# Searching crystals of three elements for a given maximum zone-centre phonon frequency without LO shift

Out of 8 crystals of three elements, we want the one with a maximum zone-centre phonon frequency without LO shift of 157.96 cm⁻¹, give or take 20.00 cm⁻¹. Each candidate gets its own SevenNet-0 run in SevenNet.

First, the mean nearest-neighbour distance of each candidate. These come from earlier calculations.

| candidate | mean nearest-neighbour distance (Å) |
|---|---|
| Al3NiAg (P3m1) | 2.495 |
| Ta3WMo2 (P4/mmm) | 2.804 |
| InAuS (Cmme) | 2.474 |
| InCuO (Aem2) | 1.998 |
| ZnSiO3 (Pnma) | 1.853 |
| ScInSe3 (P6_3/mmc) | 2.685 |
| B6Sb5As (P3m1) | 2.227 |
| TaW3C2 (P6_3/mmc) | 2.275 |

We look at earlier results for crystals of three elements. Those with a larger mean nearest-neighbour distance mostly show a lower maximum zone-centre phonon frequency without LO shift. So we choose with that in mind. For ZnSiO3, the maximum zone-centre phonon frequency without LO shift is 837.14 cm⁻¹. That's our starting point. The value is too high, so we move to a larger mean nearest-neighbour distance. We take Ta3WMo2 (2.804 Å) and get 157.15 cm⁻¹. Good. This is the crystal we wanted.